# Point defects in crystals that contain germanium: selection by substitution energy

One of 15 point defects in crystals that contain germanium is to be found whose substitution energy is 0.984 eV, to within 0.100 eV. rVV10 calculations in the unnamed code treat one candidate at a time. Earlier calculations give the distance to the site's neighbours of each candidate:

| candidate | crystal structure | defect | mean distance to neighbours (Å) |
|---|---|---|---|
| GeBi2Te4 | R-3m | Cd-doped, cell of 28 atoms | 3.1531 |
| GeSnBi4Te8 | C2/m | P-doped, cell of 28 atoms | 2.7833 |
| GeSnI2Br2 | P2/m | Ga-doped, cell of 24 atoms | 3.0015 |
| Ge2Sb2Te5 | P-3m1 | Bi-doped, cell of 36 atoms | 3.1712 |
| GeS2 | P4_2/nmc | I-doped, cell of 24 atoms | 2.7471 |
| ScGe2SbTe5 | P3m1 | Al-doped, cell of 36 atoms | 2.9849 |
| Ge4SnTe4S | R3m | Sb-doped, cell of 30 atoms | 2.8041 |
| PdGeS3 | C2/m | Ga-doped, cell of 30 atoms | 2.3125 |
| Sc2GeSb2Te7 | P3m1 | I-doped, cell of 36 atoms | 3.0615 |
| GeSnO2 | P4/nmm | N-doped, cell of 32 atoms | 2.0532 |
| Ge4TeSe2S | Pm | As-doped, cell of 32 atoms | 2.6048 |
| Ge2SeS | Pmn2_1 | N-doped, cell of 32 atoms | 1.9628 |
| GeBi2Sb2Te7 | P3m1 | Sn-doped, cell of 36 atoms | 3.1910 |
| GeBiTe3 | P-31m | Sb-doped, cell of 30 atoms | 3.1661 |
| GeSb2Te4 | R3m | Tl-doped, cell of 28 atoms | 3.0874 |

For point defects in crystals that contain germanium, a larger distance to the site's neighbours has mostly gone with a lower substitution energy in earlier results, and the choice follows this.

1. Sn-doped GeBi2Sb2Te7 is calculated first and gives −0.096 eV.
2. Since the value is too low, the next candidate has a smaller distance to the site's neighbours: P-doped GeSnBi4Te8, with 2.7833 Å. Result: 1.081 eV.

With this result the target 0.984 eV is met, and this crystal is the answer.